Among 11 crystals of space group C2/m that contain oxygen, which one reaches a minimum direct gap of 3.6 eV, to within 0.1 eV? Candidates are calculated one by one with PBE0@PBE in GPAW 26.7.0. The crystal structures had been relaxed with PBEsol before these calculations.

Each candidate's mean atomic mass is already available and appears in the table below.

```
candidate   mean atomic mass (u)
NbNO                          41
AlInO3                        38
K2MgHfO4                      43
InBiO3                        74
AlGaO3                        29
LiAg7O4                       69
ZnSnO3                        46
Ga2In2SiO8                    40
Y2Si2O7                       31
Ba2TaBiO6                     76
Hf3GeO8                       61
```

Among crystals of space group C2/m that contain oxygen, the mean atomic mass and the minimum direct gap have mostly moved in opposite directions in earlier results: where the mean atomic mass is higher, the minimum direct gap is usually smaller. The search uses this as a guide. The calculation for Y2Si2O7, the first candidate, gives 7.5 eV. Since the value is too high, a higher mean atomic mass is needed. InBiO3 has 74 u and gives 3.7 eV. The search is complete after two runs, since this crystal is the one that was looked for.